### Selection by formation energy within crystals of three elements

The aim of this search is to find which of 12 crystals of three elements has a formation energy of -3.089 eV/atom, within 0.100 eV/atom. The formation energy is calculated for one candidate at a time with r2SCAN+D3(BJ)-ATM in the unnamed code.

The known values of mean atomic mass for the candidates are collected in the table below.

```
candidate                 mean atomic mass (u)
V2Pd3S8 (P-3m1)                             52
Nb2Br3Cl5 (P1)                              60
TiSiO4 (I-4m2)                              23
ZrGeO4 (P2/c)                               38
YAlO3 (R-3c)                                33
KNbO3 (cubic perovskite)                    36
GaAgSe2 (I-42d)                             84
MgZn3Se4 (Cc)                               67
LaAuSn (P6_3mc)                            152
Zr3NbN4 (P4/mmm)                            53
In4AsP3 (P3m1)                              78
Nb4CN3 (P3m1)                               53
```

Among crystals of three elements, earlier results indicate that a higher mean atomic mass mostly goes with a higher formation energy. The selection of candidates is guided accordingly.

1. The search started from In4AsP3, for which the calculated formation energy is -0.358 eV/atom.
2. The last result is too high, so a crystal with a lower mean atomic mass was taken next: TiSiO4, with a mean atomic mass of 23 u. It gave -3.048 eV/atom.

As this agrees with the target of -3.089 eV/atom, the crystal in question is the one sought, found after two runs.